### Searching crystals that contain zirconium for a crystal of given band gap

The task is to find which of 12 crystals that contain zirconium reaches a band gap of 4.6 eV ±0.2 eV. Candidates are run one by one with PBEsol in the unnamed plane-wave code.

Previous calculations provide the shortest interatomic distance for each candidate, listed below.

```
candidate                  shortest distance (Å)
PbZrO3 (cubic perovskite)                  2.071
ZrV2 (cubic Laves)                         2.566
ZrO2 (anatase)                             2.065
ZrSi (Cmcm)                                2.432
ZrPt3 (P6_3/mmc)                           2.767
ZrIr2 (cubic Laves)                        2.597
ZrTiO4 (P2_12_12)                          1.884
ZrVF6 (Fm-3m)                              2.007
ZrO2 (P4_2/nmc)                            2.074
ZrCu5 (F-43m)                              2.385
ZrSiO4 (I4_1/amd)                          1.630
ZrCl4 (P2/c)                               2.317
```

Going by past results for crystals that contain zirconium, those with a larger shortest interatomic distance mostly show a smaller band gap, and the candidate is chosen accordingly.

1. Starting with ZrVF6: 2.9 eV.
2. Too low. A smaller shortest interatomic distance should help, so the next candidate is ZrSiO4, with a shortest interatomic distance of 1.630 Å. It gives 4.7 eV.

This crystal fits, so the search stops.